I looked for the biaxial strain in the (001) plane at which Al4GaP5 (I-4m2) has a minimum direct gap of 2.44 eV, allowing 0.01 eV either way, using LAK in VASP 6.6.1. For the structures themselves, I relied on an earlier relaxation with PBE. Runs are possible only at the following settings: -1, -0.5, 0, +0.5 and +1 %.

I began at -0.5 %, which gave 2.46 eV. The result is too high, but a single run cannot indicate the direction. A second run at 0 % gave 2.44 eV. The target is therefore reached at 0 %, where the value is 2.44 eV. This required two runs.